For AlGaIn2O6 (P-6m2), the biaxial strain in the (0001) plane is changed until the volume per atom comes to 11.724 Å³, within 0.020 Å³. Method: PBE. Program: the unnamed code. Runs are available only at -1, 0, +1 and +2 %.

The first run is at 0 %. It gives 11.610 Å³.

The value so far is too low. Since stretching a crystal usually gives it more volume, the next setting is +2 %. It gives 11.859 Å³.

A straight line through the two latest runs meets the target at about +0.9 %. At +1 %, the nearest setting, the run gives 11.736 Å³.

This meets the target of 11.724 Å³. No further runs.